At what biaxial strain in the (0001) plane does the lattice thermal conductivity at 300 K of ZnS (wurtzite) come to 28.87 W/(m K), within 0.70 W/(m K)? To answer this, we ran calculations with PBEsol in GPAW 26.7.0 at a sequence of settings. The calculations could only be carried out at 0, +1, +2 and +3 %, so the answer has to be read from these settings.

Our starting point was +2 %, where the calculation gave 34.30 W/(m K).
The result lay too high. To learn which way to move, we ran a second calculation at +3 %, giving 28.74 W/(m K).
Since this is within the tolerance, the search was complete.
Exactly 28.87 W/(m K) would, on interpolating between the runs, be reached at about +2.98 %.